Using VASP 6.6.1 with r2SCAN, the density is calculated for candidates from 12 crystals that contain silver, one at a time, until one reaches 10.487 g/cm³ within 0.200 g/cm³. For each candidate, the mean atomic mass is available in advance, as follows.

```
candidate,structure,mean atomic mass (u)
AgHgH3,cubic perovskite,62
Ga2Cd4AgAuO8,C2,64
AgMo,Cmmm,102
TlAgO2,R-3m,86
Mg2AgGe,F-43m,57
Al3Cu2Ag,P2/m,53
LiAg2Sn,P4_2/mmc,85
AlCuAg,I4mm,66
Cu3AgSb4S8,Pm,65
AgAu,P4/nmm,152
InNiCuAg,F-43m,86
MgAg2GeSe4,Aem2,79
```

Among crystals that contain silver, a higher mean atomic mass has mostly gone with a higher density in earlier results. This trend is used to choose which candidate to try.

Ga2Cd4AgAuO8 is taken first, and its density is 7.035 g/cm³.

The result lies below the target. The next choice, AgMo, has a higher mean atomic mass of 102 u and gives 10.441 g/cm³.

With this the search is complete after two runs: this is the crystal required.